## Solution: choosing one of the crystals that contain oxygen by its mean nearest-neighbour distance

The task is to pick from 11 crystals that contain oxygen one whose mean nearest-neighbour distance is 2.178 Å, to within 0.020 Å. I run MACE-MPA-0 calculations in MACE 0.3.16 for one candidate after another.

Known in advance is the mean atomic mass of each candidate, as follows.

\begin{tabular}{lrr}
\hline
candidate & structure & mean atomic mass (u) \\
\hline
CeHfO4 & P4/mmm & 63.77 \\
B2AsPO8 & I-4 & 21.29 \\
Sr2Mn2O5 & Pbam & 40.57 \\
Sr2RuSnO6 & Fm-3m & 49.10 \\
MgBe3O4 & I-42m & 14.42 \\
NbO2 & Pbca & 41.63 \\
V4Ag2O11 & C2/m & 35.03 \\
SrTiAl2O6 & Imm2 & 28.54 \\
Hf3SnO8 & P4/mmm & 65.18 \\
ZrTiPb2O6 & Imm2 & 64.95 \\
TiSnS2O2 & Cmmm & 43.78 \\
\hline
\end{tabular}

In earlier results for crystals that contain oxygen, the mean nearest-neighbour distance is mostly larger when the mean atomic mass is higher. This tells me which candidate to try.

For CeHfO4, my first candidate, I obtain 2.252 Å. The value is too high, so the next candidate is Sr2RuSnO6, with a lower mean atomic mass of 49.10 u. It yields 2.182 Å. With this I have found the crystal for the target of 2.178 Å after two runs.